Goal: a volume per atom of 12.891 Å³ for Sr2HfTiO6 (P4/mmm), within 0.010 Å³, set by strain along [001] under uniaxial stress. All runs are MACE-MPA-0+D3(BJ) calculations in MACE 0.3.16. The available settings are limited to -1.2, 0, +1.2 and +2.4 %. No other values can be run.

Starting at 0 % gives 12.983 Å³. Stretching a crystal usually gives it more volume. As the value is too high, -1.2 % is the next setting to try. It gives 12.893 Å³. The result lies within the tolerance, and no further runs are needed.